Screening crystals that contain indium by effective electron mass

Which of 14 crystals that contain indium has an effective electron mass of 0.161 mₑ, within 0.010 mₑ? We calculated the effective electron mass one candidate at a time with SCAN in VASP. Each structure was first relaxed with PBE, and these calculations started from the result.

The table below lists the band gap of each candidate, as known from earlier calculations.

\begin{tabular}{lrr}
\hline
candidate & structure & band gap (eV) \\
\hline
ScInO3 & R32 & 3.250 \\
YAl2In3N6 & Cm & 1.150 \\
Al5GaIn6As2P10 & P1 & 1.458 \\
ScAl2GaIn2N6 & Cm & 1.771 \\
Lu2InN3 & Immm & 1.841 \\
Y3Sc2Al6InN12 & P31m & 2.391 \\
AlInS3 & R3c & 1.963 \\
ScAlGaInO6 & Cm & 3.056 \\
InAlN2 & P4/mmm & 1.540 \\
Sc4GaIn2N7 & Imm2 & 1.514 \\
ScInN2 & P4/mmm & 0.727 \\
Y3ScAl6In2N12 & P31m & 2.205 \\
InP & zinc blende & 0.754 \\
Al3Ga2InN6 & Cm & 2.076 \\
\hline
\end{tabular}

For crystals that contain indium, earlier results show a larger effective electron mass mostly where the band gap is larger, so this trend guides the search.

A first calculation for Lu2InN3 yields an effective electron mass of 0.388 mₑ. Since the result is too high, we chose ScInN2, whose band gap is smaller at 0.727 eV, and obtained 0.114 mₑ. A straight line through the last two results puts the target at a band gap of about 0.918 eV. Of the remaining candidates, InP (0.754 eV) comes nearest, and it gives 0.055 mₑ. Against the rule of thumb, InP took the value further from the target, which shows that the band gap alone does not decide the outcome. The search went on. Since the result is too low, we chose Sc4GaIn2N7, whose band gap is larger at 1.514 eV, and obtained 0.386 mₑ. Joining the last two results by a straight line suggests a band gap of roughly 0.997 eV. The closest remaining candidate is YAl2In3N6, at 1.150 eV, which yields 0.166 mₑ. With this the target of 0.161 mₑ is met within the tolerance, and this crystal is the answer.